## Pressure required for a given heat capacity at 300 K in Mg2FeH6 (Fm-3m)

At which pressure does the heat capacity at 300 K of Mg2FeH6 (Fm-3m) reach 10.64 J/(K·mol of atoms), within 0.10 J/(K·mol of atoms)? This is determined by calculations with PBEsol in VASP. Calculations can be carried out at 0, 5, 10 and 20 GPa and at no other settings.

Starting at 0 GPa, a value of 11.95 J/(K·mol of atoms) is found.

Since the first run, at the outermost setting, came out too high, the search is confined to the settings on one side of it. The next run, at 10 GPa, gave 10.66 J/(K·mol of atoms).

The value is within the tolerance, and the search was stopped here, after two runs.